Which share of Sr replaced by Ca gives Sr (fcc) a lattice parameter a of 5.68 Å, within 0.01 Å? Each run is a PBE calculation in VASP. Only the settings 0, 12.5, 62.5, 75 and 100 % are open for runs.

The first run, at 0 %, gives 6.02 Å. With the first run at one end of the range and its value too high, there is only one direction left to search. 62.5 % comes next and yields 5.72 Å. From a linear estimate, the target lies at about 71 %. Running the nearest setting, 75 %: 5.65 Å. Neither 62.5 % nor 75 % gives a result within the tolerance, although the target of 5.68 Å lies between them and no setting lies between the two. The nearer result comes from 75 %: 5.65 Å. Interpolating linearly gives roughly 70 % for the setting that would hit the target.